Screening crystals that contain arsenic for a chosen minimum direct gap

Among 11 crystals that contain arsenic, we look for a minimum direct gap of 2.03 eV within 0.05 eV. Candidates are run one after another, with PBE0@PBE in GPAW. Geometries were taken from an earlier relaxation with PBEsol. For all candidates, the mean atomic mass is known in advance:

| candidate | mean atomic mass (u) |
|---|---|
| LuGaAsP (Pmm2) | 87.65 |
| Ga5InAs6 (Cm) | 76.08 |
| SrAs2O6 (P-31m) | 37.05 |
| Na2Be2SbAs (P-6m2) | 43.45 |
| AlBAs2 (R3m) | 46.91 |
| MgAs2O6 (P-42_1m) | 30.02 |
| Ga3InAs3P (Pm) | 72.47 |
| Ga4As3P (Pmm2) | 66.83 |
| Ga3AlAs4 (P3m1) | 66.98 |
| SrLiAs (P-6m2) | 56.49 |
| Al2GaAsP2 (Cm) | 43.43 |

Among crystals that contain arsenic, mean atomic mass and minimum direct gap mostly move in opposite directions: a higher mean atomic mass tends to mean a smaller minimum direct gap. This guides our choice. We calculate Ga5InAs6 first and get 1.50 eV. Since the result is too low, the next candidate has a lower mean atomic mass: Ga4As3P, at 66.83 u, giving 2.26 eV. The linear estimate is a mean atomic mass of about 69.63 u. The closest remaining candidate is Ga3AlAs4, at 66.98 u, which gives 2.04 eV. This crystal is the one we were looking for.